At which biaxial strain in the (0001) plane does the volume per atom of SrHfCO (R3m) come to 14.38 Å³? The answer is found by calculations with PBEsol in CP2K 2026.2. A deviation of up to 0.03 Å³ is accepted. The available settings are limited to -2.4, -1.6, -0.8 and 0 %.

Run one uses 0 %. It yields 14.74 Å³. The current value is too high. It is known that stretching a crystal usually gives it more volume. The search therefore moves to −0.8 %, which gives 14.56 Å³. The last two results define a straight line. This line meets the target at about −1.60 %. The next run uses the nearest setting, −1.6 %, and gives 14.38 Å³. The result matches the target of 14.38 Å³ within the tolerance. No further runs are needed.